For Ba2ZrTiO6 (Fm-3m), we search for the biaxial strain in the (001) plane that gives a maximum zone-centre phonon frequency without LO shift of 822.4 cm⁻¹ within 3.0 cm⁻¹, using r2SCAN in the unnamed code. The data set contains runs at -2, -1, 0, +1 and +2 % only.

A first run at 0 % returns 779.7 cm⁻¹.

Too low, but one run leaves the direction unknown. We therefore run at -2 %, which yields 822.3 cm⁻¹.

The result is close enough to the target, and no further run is needed.